To find a crystal with a minimum direct gap of 1.4 eV, within 0.1 eV, candidates from a set of 10 crystals of four elements are calculated one by one. The calculations use HSEsol in VASP. The crystal structures had been relaxed with rev-vdW-DF2 before these calculations were made. For every candidate, the mean atomic mass is already known. It is given in the following table.

\begin{tabular}{lrr}
\hline
candidate & structure & mean atomic mass (u) \\
\hline
GaGe2SbSe5 & P3m1 & 81.3 \\
AlB3As2N2 & Pmm2 & 29.7 \\
NbReW2Te8 & Pmm2 & 139.0 \\
YGeSb3Te7 & P3m1 & 118.3 \\
NbReW2S8 & Pmm2 & 75.3 \\
Ga4Tl4Se7S & Pm & 105.1 \\
Ge2BiAsTe5 & P3m1 & 118.6 \\
ZrPt2SnS8 & P2 & 71.4 \\
ScGe2SbS5 & P3m1 & 52.5 \\
InGe2BiTe5 & P3m1 & 123.0 \\
\hline
\end{tabular}

Within crystals of four elements, previous results show an opposite trend between the two properties: as the mean atomic mass increases, the minimum direct gap mostly decreases. The next candidate is chosen with this in mind.

The search starts with Ga4Tl4Se7S, whose minimum direct gap turns out to be 0.5 eV. The last result is too low, so a crystal with a lower mean atomic mass is next: ScGe2SbS5, whose mean atomic mass is 52.5 u. It gives 1.1 eV. That is below the target. The next candidate therefore has a lower mean atomic mass: AlB3As2N2, at 29.7 u, which gives 1.6 eV. The closest result in this search was 1.6 eV, for AlB3As2N2. According to the results and the rule used to choose candidates, the wanted crystal would need a mean atomic mass between 29.7 u and 52.5 u. Among the candidates not yet tried, none lies in that range, so the search closes without a match.